Target: a uniaxial stress of -0.40 GPa for NaCO2 (P2_1/c), within 0.08 GPa. The strain along [010] under uniaxial stress is varied in WC runs with SIESTA. Settings are limited to -1, -0.5, +0.5 and +1 %.

At +1 %, the first run gives 0.79 GPa. More stretching needs more tensile stress. With the current value too high, the next setting is +0.5 %, which yields 0.40 GPa. From the last two runs, a straight line points to about -0.53 %. Running at the nearest setting, -0.5 %, gives -0.37 GPa. This meets the target of -0.40 GPa within tolerance, and no further runs are needed.